### Biaxial strain in the (0001) plane as a means of setting the minimum direct gap of Al2SeS (P-6m2)

The aim is to find the biaxial strain in the (0001) plane that brings the minimum direct gap of Al2SeS (P-6m2) to 2.720 eV with a tolerance of 0.004 eV. Calculations are carried out at the r2SCAN+D4 level in VASP 6.6.1. Runs are available exclusively at -1.6, -0.8, 0, +0.8 and +1.6 %, and no intermediate settings were examined.

The search begins at 0 %, where the value is 2.732 eV.

This exceeds the target, and a single run does not indicate the direction of change, so a second run is performed at −1.6 %, giving 2.766 eV.

A straight line through the last two runs reaches the target at approximately +0.56 %. The nearest available setting, +0.8 %, gives 2.713 eV.

The target of 2.720 eV is bracketed by the neighbouring settings 0 % and +0.8 %, but both results lie outside the tolerance. The best available setting is +0.8 %, which gives 2.713 eV, and a straight-line interpolation puts the target at approximately +0.51 %.